Using Quantum ESPRESSO 7.5 with PBEsol, we search for the share of Hg replaced by Mg at which HgTe (zinc blende) reaches a maximum zone-centre vibration frequency of 266.93 cm⁻¹, within 5.00 cm⁻¹. Calculations are available only at the following settings: 0, 25, 50, 75 and 100 %.

Our starting point is 25 %, which gives 241.04 cm⁻¹. This is too low, and a single run does not show which way to go. So a second run is made at 50 %. It gives 252.18 cm⁻¹. A straight line through the last two runs reaches the target at about 83 %. The nearest available setting is 75 %, which gives 264.47 cm⁻¹. This lies close enough to the target, and we stop here.